The target is a defect formation energy of 4.148 eV, within 0.200 eV. There are 11 boron vacancies in crystals that contain boron to choose from. Each is calculated in turn with PBEsol in VASP 6.6.1. Earlier calculations report the outward shift of the neighbours for all candidates. The values are collected in the following table.

| candidate | crystal structure | defect | mean outward shift of neighbours (Å) |
|---|---|---|---|
| ScBC | P6_3/mmc | B vacancy, cell of 23 atoms | 0.066 |
| MoB | Cmcm | B vacancy, cell of 27 atoms | -0.024 |
| AlBN2 | P3m1 | B vacancy, −1.6% biaxial strain in the (0001) plane, cell of 35 atoms | 0.275 |
| CrWB8 | C2/m | B vacancy (site 3 of 4), cell of 29 atoms | 0.037 |
| AlInBN3 | Cm | B vacancy (next to 3 N), cell of 35 atoms | 0.289 |
| Fe2B | I4/mcm | B vacancy, cell of 23 atoms | -0.016 |
| ScRuB | P-62m | B vacancy (9-fold site), cell of 26 atoms | 0.031 |
| Cu4BN2Cl | P4/mmm | B vacancy, cell of 31 atoms | 0.729 |
| BaB6 | R-3m | B vacancy, +3% biaxial strain in the (111) plane, cell of 27 atoms | 0.111 |
| B3AsP2 | P3m1 | B vacancy (next to 1 As and 3 P), cell of 23 atoms | 0.034 |
| InBP2 | R3m | B vacancy, cell of 27 atoms | -0.272 |

Among boron vacancies in crystals that contain boron, a larger outward shift of the neighbours mostly goes with a higher defect formation energy. This follows from earlier results and guides the search.

For the B vacancy in B3AsP2, the first candidate, the calculated defect formation energy is 3.183 eV.

This is too low, so the next candidate has a larger outward shift of the neighbours: the B vacancy in ScBC, with 0.066 Å. It gives 2.465 eV.

The B vacancy in ScBC does not follow the rule of thumb. Its result lies further from the target, which shows that the outward shift of the neighbours is not all that counts. The search continues. Since the value is too low, we move to a larger outward shift of the neighbours. The candidate is the B vacancy in AlInBN3 (0.289 Å), which gives 5.686 eV.

A straight line through the last two results puts the target at an outward shift of the neighbours of about 0.183 Å. Of the candidates left, the B vacancy in BaB6 comes nearest, with 0.111 Å. It gives 4.016 eV.

The result is close enough to the target of 4.148 eV. This crystal is the answer, found after four runs.